## Selecting from films that contain cobalt by density of states near the Fermi level

Here we search 13 films that contain cobalt for a density of states near the Fermi level of 0.5 states/eV per atom within 0.1 states/eV per atom. We run PBEsol calculations in VASP, one candidate after the other. Earlier calculations provide the mean nearest-neighbour distance for all candidates, listed here.

\begin{tabular}{lrrr}
\hline
candidate & crystal structure & film & mean nearest-neighbour distance (Å) \\
\hline
Co3Cu2(001) & C2/m & 3.9 Å & 2.35 \\
Nb4CoSi(101) & P4/mcc & 5.8 Å & 2.50 \\
CoNi6(100) & C2/m & 9.9 Å & 2.40 \\
CoNi2Cu2(110) & I4/mmm & 7.0 Å & 2.41 \\
CoNiSi4(001) & C2/m & 19.3 Å & 2.29 \\
CoPtSi2(010) & Pmc2\_1 & 5.9 Å & 2.27 \\
Co2PtIr(001) & – & 9 Å, Ir at the surface & 2.49 \\
CoPd3Pt2(101) & – & 14 Å, Co at the surface & 2.64 \\
Fe4Co(110) & I4/m & 4.4 Å & 2.38 \\
CoNi3Si4(110) & Pmc2\_1 & 8.5 Å & 2.23 \\
FeCo(11-20) & WC type & 7.3 Å & 2.32 \\
CoAg(10-10) & R-3m & 5.4 Å & 2.45 \\
Co3Pd2(001) & – & 8 Å, Pd at the surface & 2.44 \\
\hline
\end{tabular}

Earlier results for films that contain cobalt show that those with a larger mean nearest-neighbour distance mostly have a higher density of states near the Fermi level. We use this to guide the choice. The search starts at Fe4Co(110), and the density of states near the Fermi level we obtain is 1.1 states/eV per atom. That is too high, so we turn to a crystal with a smaller mean nearest-neighbour distance: CoNi3Si4(110), with 2.23 Å. It gives 0.4 states/eV per atom. So this crystal fits the target within the tolerance, and we stop here.